The aim is to identify, among 10 crystals of space group Pm that contain nitrogen, a crystal whose minimum optical phonon frequency is 86 cm⁻¹ within 3 cm⁻¹. Calculations with PBEsol in VASP are performed on one candidate at a time. Previous calculations have established the volume per atom of each candidate, and these values are summarized in the table.

| candidate | volume per atom (Å³) |
|---|---|
| Al2GaInN4 | 11.870 |
| HfZnAl2N4 | 11.842 |
| GaIn3N4 | 14.392 |
| Si5GeN8 | 10.773 |
| YAlGa2N4 | 12.563 |
| YSc2AlN4 | 13.405 |
| Si3Ge2SnN8 | 11.905 |
| ScAlIn2N4 | 13.825 |
| MgScGaSnN4 | 13.333 |
| Al4PN3 | 12.489 |

For crystals of space group Pm that contain nitrogen, the minimum optical phonon frequency has been found in most cases to decrease as the volume per atom increases, which informs the selection of the next candidate.

The initial candidate, Al4PN3, gives a value of 151 cm⁻¹.

As the result is too high, ScAlIn2N4 is chosen next, its volume per atom of 13.825 Å³ being larger. It produces 90 cm⁻¹.

Since the value exceeds the target, the search turns to a crystal with a larger volume per atom, namely GaIn3N4 (14.392 Å³). The result is 84 cm⁻¹.

The result matches the target of 86 cm⁻¹, so this crystal is the one sought, found after three runs.